This section searches 12 crystals of space group P6_3/mmc that contain carbon for a shear modulus of 116 GPa, with a tolerance of 3 GPa. Each candidate is calculated in turn with r2SCAN using the unnamed code. The formation energy of the candidates, as obtained in earlier calculations, is summarised in the following table.

<table>
<tr><th>candidate</th><th>formation energy (eV/atom)</th></tr>
<tr><td>Hf3AlC2</td><td>-0.936</td></tr>
<tr><td>Ti3AlC2</td><td>-0.929</td></tr>
<tr><td>Nb2SnC</td><td>-0.516</td></tr>
<tr><td>Zr2RuC</td><td>-0.588</td></tr>
<tr><td>Al2GeC</td><td>-0.056</td></tr>
<tr><td>Ta4SiC3</td><td>-0.658</td></tr>
<tr><td>TaC</td><td>-0.587</td></tr>
<tr><td>Ti3SiC2</td><td>-0.973</td></tr>
<tr><td>Zr2HfC</td><td>-0.531</td></tr>
<tr><td>V4SiC3</td><td>-0.610</td></tr>
<tr><td>Nb2GaC</td><td>-0.636</td></tr>
<tr><td>Nb3AlC2</td><td>-0.682</td></tr>
</table>

For crystals of space group P6_3/mmc that contain carbon, earlier results indicate that the formation energy and the shear modulus mostly move in opposite directions: a higher formation energy tends to accompany a smaller value of shear modulus. The choice of candidates follows this. Starting with TaC, the shear modulus is found to be 62 GPa. This result is too low, so the next candidate has a lower formation energy: Ti3SiC2, with -0.973 eV/atom. It gives 150 GPa. A linear estimate from the last two results puts the target near a formation energy of -0.824 eV/atom. The nearest remaining candidate is Ti3AlC2 (-0.929 eV/atom), which yields 139 GPa. This result is too high, so the next candidate has a higher formation energy: Nb3AlC2, with -0.682 eV/atom. It gives 145 GPa. Against the rule of thumb, the result for Nb3AlC2 lies further from the target. The formation energy alone does not determine the outcome, so the search proceeds. To bring the value down, the next candidate is Zr2RuC, with a higher formation energy of -0.588 eV/atom. Its result is 81 GPa. The last two results, joined by a straight line, point to a formation energy of about -0.639 eV/atom. Nb2GaC, with -0.636 eV/atom, is the closest remaining candidate and gives 114 GPa. With this result the search for a crystal matching 116 GPa is complete.